For BaSrHfTiO6 (F-43m) I looked for the biaxial strain in the (001) plane that gives a mean nearest-neighbour distance of 2.120 Å, accepting a deviation of up to 0.002 Å. The calculations were done with WC in GPAW. Runs are available only at -2.25, -1.5, -0.75 and 0 %.

A first calculation at 0 % yields 2.155 Å. Status: the value is too high. From physics, stretching a crystal usually moves its atoms apart. I therefore ran -1.5 % next, which returned 2.132 Å. A straight line through the last two runs reaches the target at about -2.28 %. The nearest available setting is -2.25 %, which gives 2.121 Å. This is close enough to the target of 2.120 Å, and the search ends after three runs.